Goal: find the biaxial strain in the (100) plane at which the density of TaNb3C4 (Pmm2) reaches 9.05 g/cm³, within 0.02 g/cm³. We run PBEsol calculations in the unnamed code. We can run the calculations only at 0, +1.2, +2.4 and +3.6 %.

The run at 0 % gives 9.36 g/cm³. The value so far is too high. Since stretching a crystal usually lowers its density, the next run moves to +1.2 %, which gives 9.21 g/cm³. The linear estimate from the last two runs points to +2.5 %. We run at +2.4 %, the closest setting we have, and get 9.06 g/cm³. This meets the target of 9.05 g/cm³, so no further runs are needed.